### How the biaxial strain in the (0001) plane is chosen to give AlP (wurtzite) a wanted minimum direct gap

A value of the biaxial strain in the (0001) plane is looked for at which the minimum direct gap of AlP (wurtzite) lies within 0.020 eV of 3.658 eV. The calculations are done in VASP with HSE06. For the relaxation of the crystal structures, which was done before these calculations, PBEsol had been used. Runs are restricted to a fixed set of settings, namely -2.25, -1.5, -0.75 and 0 %.

At 0 %, the first run gives 3.249 eV. The search was started at an extreme setting, and the result came out too low. Only one direction is left open. With -0.75 %, the next run yields 3.383 eV. A linear estimate from the last two runs puts the target at about -2.29 %. Since the nearest setting that can be used is -2.25 %, the next run is made there. It gives 3.646 eV. This is within the tolerance, so the search is complete.

For reference, every run made so far is given below, in order.

```
strain (%)  minimum direct gap (eV)
0                             3.249
-0.75                         3.383
-2.25                         3.646
```